The aim is to determine at which strain along [100] under uniaxial stress the uniaxial stress of Cu3SbS4 (I-42m) reaches 1.0 GPa, within 0.1 GPa. This is addressed with calculations at the HSE06 level in the unnamed code. Calculations are available only at -2, -1, +1 and +2 %.

The search begins at -2 %, where the result is -1.0 GPa. Because more stretching needs more tensile stress, a value that is too low points to -1 % as the next setting. This run gives -0.5 GPa. A linear estimate from the last two runs places the target at about +2.0 %. The run is made at +2 %, the nearest available setting, and gives 1.0 GPa. The result meets the target of 1.0 GPa within the tolerance, so the search stops after three runs.